Band gap among crystals that contain magnesium

We search 12 crystals that contain magnesium for a band gap of 9.6 eV, within 0.1 eV, calculating one candidate at a time with HSE06@PBE in GPAW 26.7.0. All calculations start from structures relaxed with PBEsol. The table below gives the known mean atomic mass of every candidate.

\begin{tabular}{lr}
\hline
candidate & mean atomic mass (u) \\
\hline
MgAg2SiS4 (I-4) & 50 \\
MgPb3Se2S2 (Cm) & 108 \\
LiMgF3 (Cmcm) & 18 \\
Mg4ZnCdO6 (P2/m) & 31 \\
MgAg2SiTe4 (I-4) & 97 \\
Mg3Cd3SeS5 (P3m1) & 54 \\
MgZnAsF (P3m1) & 46 \\
MgHgAs2O7 (C2) & 44 \\
Mg2ZnO3 (Immm) & 27 \\
Mg2Ga3InO8 (R-3m) & 36 \\
MgCd3Se2S2 (Amm2) & 73 \\
Mg3CdO4 (Cm) & 31 \\
\hline
\end{tabular}

The choice is guided by earlier results for crystals that contain magnesium, in which a higher mean atomic mass mostly coincides with a smaller band gap.

1. Starting with MgPb3Se2S2, the result is 1.0 eV.
2. Being below the target, this calls for a lower mean atomic mass. LiMgF3, at 18 u, gives 9.6 eV.

The crystal matches the target value 9.6 eV within the tolerance, which ends the search.